The question is at which biaxial strain in the (0001) plane the density of NbVCN (R3m) reaches 7.15 g/cm³, within 0.01 g/cm³. Calculations with PBE in VASP 6.6.1 answer it. Calculations are available only at -2.4, -1.6, -0.8 and 0 %.

A first calculation at 0 % gives 7.00 g/cm³. The result is too low, and because stretching a crystal usually lowers its density, the search moves to -0.8 %, where the value is 7.08 g/cm³. A linear estimate from the last two runs puts the target near -1.50 %. The closest setting available is -1.6 %, which gives 7.15 g/cm³. The search thus ends after three runs, the target of 7.15 g/cm³ being met within the tolerance.